### Determination of the biaxial strain in the (0001) plane at which ZrSiC2 (P6_3mc) attains a given minimum direct gap

Calculations with revPBE in SIESTA are used to determine the biaxial strain in the (0001) plane at which the minimum direct gap of ZrSiC2 (P6_3mc) equals 0.843 eV, within 0.004 eV. The calculations were performed on structures previously relaxed with PBEsol. The settings at which a calculation may be performed are restricted to -3, -2, -1 and 0 %.

A starting value of 0.914 eV is obtained at 0 %. The first run is made at an extreme setting and yields a value that is too high. The remaining settings all lie on one side of it, so -1 % is chosen next. The result is 0.874 eV. The linear estimate from the last two runs is about -1.8 %. Since -2 % is the nearest available setting, it is chosen, and it gives 0.840 eV. The target of 0.843 eV is thus met within the tolerance, and the search is complete after three runs.